Task: find which of 12 crystals of space group P3m1 that contain sulfur has a lattice parameter a of 3.924 Å, within 0.020 Å. The lattice parameter a is calculated for one candidate at a time with LDA in CP2K 2026.2. The mean atomic mass of each candidate is already known:

\begin{tabular}{lr}
\hline
candidate & mean atomic mass (u) \\
\hline
Ga2Tl2Se3S & 102.15 \\
MgZn3SeS3 & 49.45 \\
Cd2Hg2SeS3 & 100.14 \\
Zn5CdS2O4 & 47.29 \\
Hg4TeSeS2 & 134.13 \\
Zn4TeSeS2 & 66.53 \\
Ge2SnS3 & 60.02 \\
Zn5CdS6 & 52.64 \\
Cd4TeSeS2 & 90.04 \\
Mg2TeS & 52.07 \\
Zn3HgSe2S2 & 77.35 \\
Cd3HgTe2SeS & 113.01 \\
\hline
\end{tabular}

Within crystals of space group P3m1 that contain sulfur, candidates with a higher mean atomic mass have mostly shown a larger lattice parameter a in earlier results, which directs the selection.

Run 1: Zn5CdS6, giving 3.791 Å. Since the value is too low, the next candidate is Zn4TeSeS2, whose mean atomic mass is higher (66.53 u). Result: 3.924 Å. With this crystal the target 3.924 Å is met, and the search ends after two runs.